## Selection of a crystal with a prescribed net spin moment per atom from crystals that contain potassium

Out of 11 crystals that contain potassium, the search looks for one with a net spin moment per atom of 0.768 μB ± 0.030 μB. Each candidate is calculated in turn with PBE in Quantum ESPRESSO. Each candidate's volume per atom has already been calculated. The values are given in the table below.

| candidate | volume per atom (Å³) |
|---|---|
| K3MoF6 (Fm-3m) | 18.992 |
| KCrS2 (R-3m) | 20.568 |
| K2MnF4 (I4/mmm) | 17.051 |
| KCuBi2O6 (R32) | 14.419 |
| KLaRu2O6 (P4/mmm) | 12.400 |
| KNiO2 (I-42d) | 15.315 |
| KFeF3 (cubic perovskite) | 14.376 |
| K3Fe2Cl7 (I4/mmm) | 25.889 |
| K2CoAgF6 (Fm-3m) | 15.963 |
| KIn2MoF6 (Fm-3m) | 19.348 |
| KCoO4 (I4_1/a) | 16.863 |

Among crystals that contain potassium, a larger volume per atom has mostly gone with a larger net spin moment per atom in earlier results, and the search uses this as a guide.

The first candidate is KCoO4, with a net spin moment per atom of 0.333 μB.

Since the result is below target, KCrS2 is chosen for its larger volume per atom of 20.568 Å³. It gives 0.750 μB.

The search therefore ends with this crystal, having required two runs in total.